The question considered here is which biaxial strain in the (11-20) plane brings the mean nearest-neighbour distance of BaO (NiAs type) to 2.6992 Å, to within 0.0040 Å. It is answered by calculations in VASP 6.6.1 with r2SCAN+rVV10. Runs were possible at -2.4, -1.6, -0.8 and 0 % only, and the discussion below is confined to these settings.

The first calculation, at 0 %, gives 2.7276 Å. At -0.8 %, the calculation gives 2.7069 Å. This setting was selected because the preceding value was too high and because stretching a crystal usually moves its atoms apart. Although the change went the right way, it fell short of the target, so the setting is advanced to -2.4 %. The result there is 2.6692 Å. The target therefore lies between the results at -2.4 % and -0.8 %, so the next calculation is made at -1.6 %, between these two settings. It gives 2.6873 Å. The search ends without a setting that meets the tolerance. The settings -1.6 % and -0.8 % are adjacent, and their results enclose the target of 2.6992 Å, but both lie outside the permitted deviation. The closest result is that of -0.8 %, namely 2.7069 Å. Interpolating linearly between the two gives an estimate of about -1.11 %.